This search looks for the biaxial strain in the (001) plane that gives In3As2P (Pmm2) an in-plane stress of 1.06 GPa, with a tolerance of 0.10 GPa. All runs use GFN1-xTB in tblite. The available settings are limited to -2, -1, +1 and +2 %.

The first run, at -1 %, gives -0.56 GPa. So far the value was too low. The next setting, +2 %, lies on the side indicated by the fact that more stretching needs more tensile stress. Its result was 1.03 GPa. This meets the target of 1.06 GPa within the tolerance, and the search stops after two runs.